Runs with MACE-MPA-0 in MACE 0.3.16 are used to find a crystal with a transverse speed of sound of 2.4 km/s, within 0.1 km/s. There are 10 crystals of three elements to choose from, and they are calculated one at a time.

The candidates and their known mean atomic mass are listed below.

| candidate | mean atomic mass (u) |
|---|---|
| TiSiO4 (Pmn2_1) | 23.32 |
| Al2CuAg (Pmm2) | 56.34 |
| CoNi2Cu (Cmmm) | 59.97 |
| Al2InSb3 (P3m1) | 89.01 |
| Ti5V3O16 (P1) | 27.01 |
| TiAl3O6 (R3) | 22.48 |
| CoNi2Cu (P3m1) | 59.97 |
| Sr3GaO (Pm-3m) | 69.72 |
| Ge2SnPb (R3m) | 117.79 |
| Fe5Ni4Pt3 (Pm) | 91.60 |

The choice of candidates is guided by earlier results. For crystals of three elements, those with a higher mean atomic mass mostly have a lower transverse speed of sound.

Al2InSb3 is calculated first. It gives 2.2 km/s. This is below the target. The next crystal is CoNi2Cu (Cmmm), whose mean atomic mass of 59.97 u is lower. It gives 3.2 km/s. The result is too high. So the search turns to a higher mean atomic mass. The choice is Sr3GaO, at 69.72 u. Its result is 2.5 km/s. This is within the tolerance. This crystal is the one sought.